We want to know at which pressure the lattice parameter a of AlN (wurtzite) comes to 3.098 Å, allowing 0.004 Å either way. PBEsol calculations in GPAW will tell us. Keep in mind that runs exist for 0, 5, 10 and 20 GPa only.

We start at 10 GPa and get 3.078 Å.

We move to 5 GPa, since the value so far is too low and pressure usually shortens the lattice parameters. This run gives 3.098 Å. This lies within the tolerance of the target, so no further runs are needed.